Which of the indium-doped crystals that contain oxygen meets a target change in volume per atom

Calculations with MACE-MPA-0 in MACE 0.3.16 search 15 indium-doped crystals that contain oxygen for a change in volume per atom of 0.61 %, within 0.10 %, one candidate at a time. Earlier calculations give the distance to the site's neighbours of each candidate, as the table below lists.

| candidate | crystal structure | defect | mean distance to neighbours (Å) |
|---|---|---|---|
| MgZnO2 | Cmmm | In-doped, +1.6% biaxial strain in the (001) plane, cell of 32 atoms | 2.099 |
| Mg2ZnCdO4 | R3m | In-doped, cell of 32 atoms | 2.305 |
| YAl3B4O12 | R32 | In-doped, cell of 40 atoms | 2.131 |
| NaTi2BiO6 | R3 | In-doped, cell of 40 atoms | 2.113 |
| Mg2SiO4 | spinel | In-doped, cell of 56 atoms | 2.176 |
| CeZr3O8 | Amm2 | In-doped, cell of 24 atoms | 2.358 |
| MgScGaO4 | R3m | In-doped, cell of 28 atoms | 2.092 |
| Mg3Zn2O5 | R-3m | In-doped, cell of 40 atoms | 2.198 |
| LaTaSi2O8 | I-4m2 | In-doped, cell of 36 atoms | 2.117 |
| HfSn3O8 | P2/m | In-doped, cell of 24 atoms | 2.169 |
| AlGaCu2O4 | P-3m1 | In-doped, cell of 32 atoms | 2.135 |
| BiFeO3 | R3c | In-doped, cell of 40 atoms | 2.195 |
| HfTi3O8 | C222 | In-doped, cell of 36 atoms | 2.147 |
| LiNbO3 | R3c | In-doped, cell of 40 atoms | 2.203 |
| ZrSiO4 | I4_1/a | In-doped, cell of 60 atoms | 2.041 |

For indium-doped crystals that contain oxygen, earlier results link a larger distance to the site's neighbours to a smaller change in volume per atom in most cases, and the search relies on this link. A calculation for In-doped MgZnO2, the first candidate, yields 1.64 %. The value lies above the target, and In-doped HfTi3O8, with a larger distance to the site's neighbours of 2.147 Å, comes next. The calculation yields 1.71 %. Against expectation, In-doped HfTi3O8 lands further from the target. The distance to the site's neighbours alone does not govern the result, so we keep searching. To bring the result down, the next candidate is In-doped Mg3Zn2O5, whose distance to the site's neighbours of 2.198 Å is larger. It gives 2.61 %. The result for In-doped Mg3Zn2O5 moves away from the target, against the rule of thumb, so the distance to the site's neighbours is not all that matters. The search goes on. Since the value is too high, the search moves to In-doped Mg2ZnCdO4, whose distance to the site's neighbours is larger at 2.305 Å. Its result is 0.57 %. This crystal fits the target of 0.61 %, and the search concludes after four runs in total.